Calculations with SCAN, performed in VASP, are used to determine the pressure at which Ti (hcp) attains a lattice parameter c of 4.57 Å, within 0.01 Å. The setting can take only the values 0, 5, 10 and 15 GPa, and no others are available for calculation.

At 0 GPa, the first run yields 4.61 Å. At this stage the result was too high. It is known that pressure usually shortens the lattice parameters. Accordingly, the search moved to 10 GPa, where the calculated value was 4.52 Å. The straight line through the two most recent points crosses the target at about 4.4 GPa. A run at 5 GPa, the nearest available setting, gives 4.57 Å. This satisfies the tolerance. In total the search comprised three runs.